Adjusting biaxial strain in its plane to reach a target film height for OsReO6 (single layer)

This search looks for the biaxial strain in its plane at which the film height of OsReO6 (single layer) equals 6.132 Å within 0.006 Å. Each run is a PBEsol calculation in VASP. The workflow only runs at a fixed set of settings, so I can choose among 0, +0.8, +1.6 and +3.2 % and no other values.

At 0 %, the first calculation yields 6.167 Å.

Because the first run, at the end of the range, gave a value that was too high, I could only move in one direction. I chose +0.8 % and obtained 6.135 Å. This result is close enough to the target of 6.132 Å, and I end the search after two runs.